The goal is a mean nearest-neighbour distance of 2.6503 Å for Li2Zn3Te4 (P-43m), give or take 0.0020 Å. The question is what biaxial strain in the (111) plane gets there. We use PBEsol calculations in VASP to find out. Runs were possible at a fixed set of settings only. These were -1.6, -0.8, 0, +0.8 and +1.6 %.

The search begins at −1.6 %, with a result of 2.6391 Å. The search tries 0 % next and gets 2.6628 Å. The reason for this choice is simple. The value was too low, and stretching a crystal usually moves its atoms apart. A linear estimate puts the target at roughly −0.84 %. We try −0.8 %, the nearest setting, and get 2.6505 Å. This is close enough to the target of 2.6503 Å. The search stops after three runs.

The following table gathers the runs described above, in the order they were done.

| strain (%) | mean nearest-neighbour distance (Å) |
|---|---|
| −1.6 | 2.6391 |
| 0 | 2.6628 |
| −0.8 | 2.6505 |